The search covers 17 crystals that contain gallium and seeks an effective hole mass of 1.64 mₑ, within 0.06 mₑ. Each step is one PBEsol calculation in VASP 6.6.1. The band gap of each candidate is known from earlier calculations and listed below.

\begin{tabular}{lr}
\hline
candidate & band gap (eV) \\
\hline
AlGaIn2N4 (I-4) & 1.0 \\
AlGaInP3 (Imm2) & 1.4 \\
ScGaN2 (Pmc2\_1) & 2.5 \\
Al2Ga5As4P3 (R3m) & 1.0 \\
ScGa2In3N6 (C2) & 1.0 \\
Al8Ga2SbAs5P4 (C2) & 1.1 \\
Al4Ga2Sb5As (Cm) & 0.5 \\
Ga2CdO4 (spinel) & 1.7 \\
ScAlGaBiO6 (R3) & 2.9 \\
Ga3B2P5 (R3m) & 0.4 \\
YAlGa2N4 (C2/m) & 1.5 \\
Al2GaInSbAs3 (Amm2) & 0.4 \\
Ga2Sb2As3P (Pm) & 0.7 \\
Ga7As2P3N2 (Cm) & 0.4 \\
Al5GaP6 (Cm) & 1.4 \\
Cs2LiGaH6 (P-3m1) & 1.5 \\
Y2Al2Ga3N7 (R3m) & 0.8 \\
\hline
\end{tabular}

For crystals that contain gallium, a larger band gap has mostly gone with a larger effective hole mass in earlier results, and the choice follows this.

For Al5GaP6, the first candidate, the effective hole mass is 0.32 mₑ.

Since the value is too low, the next candidate has a larger band gap: ScAlGaBiO6, with 2.9 eV. Result: 1.61 mₑ.

This matches the target of 1.64 mₑ, so this crystal is the one sought. The search ends after two runs.